Matching a wanted formation energy within a set of crystals that contain titanium

Using PBEsol in VASP, we calculate the formation energy of 10 crystals that contain titanium one by one until a value of -1.2790 eV/atom, within 0.0700 eV/atom, turns up.

The table below lists the volume per atom for each candidate, taken from earlier calculations.

```
candidate          volume per atom (Å³)
Ti4TaN5 (P-6m2)                     9.8
TiCuS2 (P-3m1)                     14.6
HfTiPb3O7 (I4mm)                   14.1
Ti2N (R-3m)                        12.2
TiSnPb2S6 (Amm2)                   27.1
ZrTiO4 (P4/nbm)                    10.4
ZrTiGe2 (Amm2)                     17.1
Ti2Ga2GeSn (P4mm)                  17.6
Ti4FeS8 (F-43m)                    18.1
ScTiN2 (R-3m)                      10.1
```

Earlier results for crystals that contain titanium point to a trend. A larger volume per atom mostly comes with a higher formation energy, so we pick candidates accordingly.

We start with Ti4TaN5. Its formation energy comes out as -1.5581 eV/atom.

That's too low, so next is a crystal with a larger volume per atom: ZrTiO4, at 10.4 Å³. It gives -3.3384 eV/atom.

Contrary to the rule of thumb, ZrTiO4 takes us further from the target. The volume per atom is clearly not the only factor, and we continue. Because the result is too low, Ti4FeS8 is calculated next. Its volume per atom of 18.1 Å³ is larger, and it yields -1.2366 eV/atom.

The result is close enough to -1.2790 eV/atom, so we have found the crystal we were after.